Which pressure gives La (P6_3/mmc) the density I want

At which pressure does the density of La (P6_3/mmc) reach 6.386 g/cm³, within 0.020 g/cm³? I answered this with PBE calculations in SIESTA. I have 0, 0.5, 1 and 1.5 GPa to choose from when setting up runs, and nothing in between.

First run: 0 GPa, result 6.163 g/cm³.

The result so far is too low. Since pressure raises the density, I moved to 1 GPa, which gives 6.381 g/cm³. This lies within the tolerance, which ends the search after two runs.